### Finding the strain along [100] under uniaxial stress that gives Ni3PtSi4 (Pmc2_1) the wanted volume per atom

This entry searches for the strain along [100] under uniaxial stress at which the volume per atom of Ni3PtSi4 (Pmc2_1) is 12.95 Å³, allowing 0.01 Å³. PBE calculations in VASP 6.6.1 supply the values. The calculations can be set up at -2, -1, 0, +1 and +2 %, and at no other settings.

The first run, at 0 %, gives 12.99 Å³.

The value so far is too high. Since stretching a crystal usually gives it more volume, the next run moves to -1 %, which gives 12.95 Å³.

With this result inside the tolerance, the search is complete after two runs.